## Candidates from crystals that contain germanium for a required maximum zone-centre phonon frequency without LO shift

Search over 11 crystals that contain germanium for a maximum zone-centre phonon frequency without LO shift of 357 cm⁻¹, to within 10 cm⁻¹. Calculations: rVV10 in the unnamed plane-wave code, one crystal at a time. Previously calculated volume per atom per candidate:

```
candidate	volume per atom (Å³)
Ge2BrN (Pmn2_1)	20.20
GeS (Pnma)	22.21
GeSnS4 (P-3m1)	22.01
In2GeTe4 (R3m)	31.58
GeSnSe2 (Pmc2_1)	26.93
GeBiSbTe4 (R-3m)	33.23
ScInGe2S5 (P3m1)	22.50
Cr2SiGeS6 (R3)	19.59
Ge3Sn5O8 (P4mm)	17.30
GeSeS (P2/m)	22.12
GeBi2Se4 (R3m)	29.08
```

Past results for crystals that contain germanium: where the volume per atom is larger, the maximum zone-centre phonon frequency without LO shift is mostly lower. Choosing candidates on that basis. Began with Ge2BrN and got 562 cm⁻¹. Too high, so next a crystal with a larger volume per atom: GeBi2Se4 (volume per atom 29.08 Å³), which gives 188 cm⁻¹. A straight line through the last two results puts the target at a volume per atom of about 25.07 Å³. Nearest of those left is GeSnSe2, at 26.93 Å³, and it gives 202 cm⁻¹. Going to a smaller volume per atom because the value is too low: GeSnS4, volume per atom 22.01 Å³, result 353 cm⁻¹. Match found: this is the crystal that was looked for. Search closed.